At which biaxial strain in its plane does Sb2Te2S (single layer) have a mean nearest-neighbour distance of 2.923 Å? A deviation of up to 0.001 Å is accepted. The search uses SevenNet-l3i5 calculations run in SevenNet 0.13.0. Only the settings 0, +0.75, +1.5 and +2.25 % are available for runs.

The search starts at +2.25 %. The result is 2.942 Å. The current value is too high. It is known that stretching a crystal usually moves its atoms apart. The next setting is chosen on that basis. The run uses +1.5 %. It gives 2.936 Å.

A linear estimate from the last two runs gives about -0.12 %. The closest setting available is 0 %. The run there gives 2.924 Å. This matches the target of 2.923 Å closely enough. The search ends.